Our target is an effective hole mass of 0.6 mₑ, within 0.1 mₑ, among 9 crystals of space group Imm2. Candidates are calculated one at a time with LAK in VASP. All structures were taken from an earlier relaxation with PBEsol.

For reference, the table below lists the band gap of each candidate, taken from earlier calculations.

<table>
<tr><th>candidate</th><th>band gap (eV)</th></tr>
<tr><td>SnPb2TeS2</td><td>0.4</td></tr>
<tr><td>Sc2AlN3</td><td>3.0</td></tr>
<tr><td>AlGa2SbAs2</td><td>1.2</td></tr>
<tr><td>Al3As2P</td><td>2.1</td></tr>
<tr><td>MgZn2Te3</td><td>2.4</td></tr>
<tr><td>MgZn2O3</td><td>2.2</td></tr>
<tr><td>MgZn2S3</td><td>3.6</td></tr>
<tr><td>AlGa2Sb2As</td><td>0.9</td></tr>
<tr><td>MgZn2Se3</td><td>2.8</td></tr>
</table>

We are guided by earlier results for crystals of space group Imm2, in which a larger band gap mostly came with a larger effective hole mass.

First in line is MgZn2Te3. Its effective hole mass is 0.3 mₑ.

Since the value is too low, the next candidate should have a larger band gap. We chose MgZn2Se3, with 2.8 eV, and found 0.4 mₑ.

Drawing a straight line through the last two points, we expect the target at a band gap of roughly 3.6 eV. MgZn2S3, at 3.6 eV, is the nearest of those remaining and gives 0.5 mₑ.

That result lies within the tolerance, which makes this crystal the one sought. The search took three runs in total.